Which of 12 crystals of three elements has a density of 10.3 g/cm³, within 0.4 g/cm³? The density is calculated with WC in SIESTA, one candidate at a time. The candidates and their known mean atomic mass are as follows.

```json
[
  {"candidate": "LaRhGe3", "structure": "I4mm", "mean atomic mass (u)": 91.9},
  {"candidate": "Hf2TaC3", "structure": "I4/mmm", "mean atomic mass (u)": 95.7},
  {"candidate": "TiNiSi", "structure": "Pnma", "mean atomic mass (u)": 44.9},
  {"candidate": "ZrSiC2", "structure": "P3m1", "mean atomic mass (u)": 35.8},
  {"candidate": "Hf5GeN8", "structure": "F-43m", "mean atomic mass (u)": 76.9},
  {"candidate": "Hf2TiN3", "structure": "P-3m1", "mean atomic mass (u)": 74.5},
  {"candidate": "BaTiTe3", "structure": "P6_3/mmc", "mean atomic mass (u)": 113.6},
  {"candidate": "Zn2TeSe", "structure": "P4/mmm", "mean atomic mass (u)": 84.3},
  {"candidate": "NaAuCl2", "structure": "P4/mmm", "mean atomic mass (u)": 72.7},
  {"candidate": "LiNbO3", "structure": "R-3c", "mean atomic mass (u)": 29.6},
  {"candidate": "Hf6CN5", "structure": "P-3m1", "mean atomic mass (u)": 96.1},
  {"candidate": "MgCO3", "structure": "R-3c", "mean atomic mass (u)": 16.9}
]
```

For crystals of three elements, earlier results link a higher mean atomic mass to a higher density in most cases. The choice follows this rule.

1. Starting with MgCO3 gives a density of 3.0 g/cm³.
2. The value falls short of the target, so the next candidate has a higher mean atomic mass. Hf5GeN8, at 76.9 u, gives 10.1 g/cm³.

That is close enough to the target, and this crystal is the one looked for.